The search covers 14 crystals of space group P3m1, looking for a maximum zone-centre phonon frequency without LO shift of 338.8 cm⁻¹ within 20.0 cm⁻¹, and each candidate is calculated individually with PBE in the unnamed code. Below are the candidates together with their mean atomic mass, which is known already.

```
candidate	mean atomic mass (u)
SiGe4Sn	72.9
Cd2Hg2SeS3	100.1
YAlP2	44.5
Al3CuPt	67.9
Zn6TeSe4S	72.3
GaInSb2	107.0
Al2BiAs	84.5
Ga3As2P	65.0
YAlInN3	45.5
Mg2Pb2TeSe3	103.4
ZnCd3Te2Se2	102.0
ScAlP2	33.5
HfC	95.3
CaTiSeO2	39.8
```

The choice of candidates is guided by earlier results for crystals of space group P3m1, in which a higher mean atomic mass has mostly gone together with a lower maximum zone-centre phonon frequency without LO shift.

The first candidate is CaTiSeO2, and its maximum zone-centre phonon frequency without LO shift comes out at 598.1 cm⁻¹.

The result is too high, so a crystal whose mean atomic mass is higher comes next. That is SiGe4Sn (72.9 u), which gives 365.4 cm⁻¹.

That is too high, so the next candidate should have a mean atomic mass that is higher: Al2BiAs, with 84.5 u. It gives 338.2 cm⁻¹.

This crystal fits the requirement, so no further candidates need to be checked.